## Screening of crystals that contain hafnium for a chosen band gap

Among 13 crystals that contain hafnium, one with a band gap of 1.106 eV is sought. The tolerance is 0.100 eV. Calculations use HSE06 in the unnamed code and cover one candidate per run. Before these calculations, all structures were relaxed with PBE+D3(BJ). The mean atomic mass is available for all candidates. The table shows it.

<table>
<tr><th>candidate</th><th>structure</th><th>mean atomic mass (u)</th></tr>
<tr><td>HfO2</td><td>CdI2 type</td><td>70</td></tr>
<tr><td>HfTe2</td><td>CdI2 type</td><td>145</td></tr>
<tr><td>Hf3Se5S</td><td>P31m</td><td>107</td></tr>
<tr><td>ZrHf2VTe8</td><td>P-3m1</td><td>127</td></tr>
<tr><td>HfS2</td><td>CdI2 type</td><td>81</td></tr>
<tr><td>Hf2CS2</td><td>I4/mmm</td><td>87</td></tr>
<tr><td>Hf2Se3S</td><td>P3m1</td><td>104</td></tr>
<tr><td>HfSeS</td><td>C2/m</td><td>97</td></tr>
<tr><td>HfWSeS3</td><td>P3m1</td><td>90</td></tr>
<tr><td>HfPtTe4</td><td>P2/m</td><td>147</td></tr>
<tr><td>Hf3SeS5</td><td>P31m</td><td>86</td></tr>
<tr><td>HfTiCl8</td><td>P2</td><td>51</td></tr>
<tr><td>HfPtSe4</td><td>P2/m</td><td>115</td></tr>
</table>

Earlier results cover crystals that contain hafnium. Within this group, the band gap is mostly smaller when the mean atomic mass is higher. This trend guides the next choice. The first candidate is HfO2. Its band gap comes out as 6.100 eV. The value lies above the target. So the next candidate should have a higher mean atomic mass. HfPtTe4 is chosen, at 147 u. Its result is 0.000 eV. A straight line through the last two results puts the target at a mean atomic mass of about 133 u. Among those left, ZrHf2VTe8 comes nearest, at 127 u. It gives 0.000 eV. The last result is too low. A crystal with a lower mean atomic mass is next. This is Hf3Se5S, with a mean atomic mass of 107 u. It gives 1.058 eV. This crystal is the one sought. The search ends after four runs.